Candidates from a set of 15 crystals that contain aluminium are calculated one at a time with GFN1-xTB in tblite, until one shows a transverse speed of sound of 3.038 km/s within 0.050 km/s.

The table collects the mean atomic mass of the candidates, which we know before starting.

| candidate | mean atomic mass (u) |
|---|---|
| Al3As2P (P3m1) | 44 |
| Al2Ga4As5N (P3m1) | 60 |
| AlGaIn3P5 (Cm) | 60 |
| Al3In2AsP4 (R3m) | 51 |
| Al4Ga3InAs2P6 (Cm) | 48 |
| Al2Ga5SbAs6 (R3m) | 70 |
| Al6Ga4In2As3P9 (P1) | 49 |
| Al2AsP (Pmmn) | 40 |
| Al2In3P5 (Imm2) | 55 |
| Al2In3As3P2 (R3m) | 69 |
| AlGa3In6P10 (C2) | 62 |
| Al3Ga4As7 (Cm) | 63 |
| Al2AsP (P2_13) | 40 |
| AlIn6As2P5 (R3m) | 73 |
| AlB3PN3 (Cm) | 17 |

Among crystals that contain aluminium, a higher mean atomic mass mostly goes with a lower transverse speed of sound in earlier results. We use this trend to choose the next candidate.

The search begins with AlB3PN3, which yields 5.116 km/s.

Being above the target, this points to a crystal with a higher mean atomic mass, and AlGaIn3P5, at 60 u, yields 2.760 km/s.

A linear estimate from the last two points suggests a mean atomic mass near 55 u. The closest remaining candidate is Al2In3P5, at 55 u, giving 2.794 km/s.

The value falls short of the target, and we choose Al3In2AsP4, whose mean atomic mass is lower at 51 u. It gives 2.721 km/s.

The calculation for Al3In2AsP4 runs against the rule of thumb and moves away from the target, so factors besides mean atomic mass play a role. We continue. To bring the value up, we select Al4Ga3InAs2P6, whose mean atomic mass of 48 u is lower, and obtain 3.042 km/s.

The result identifies this crystal as the one sought.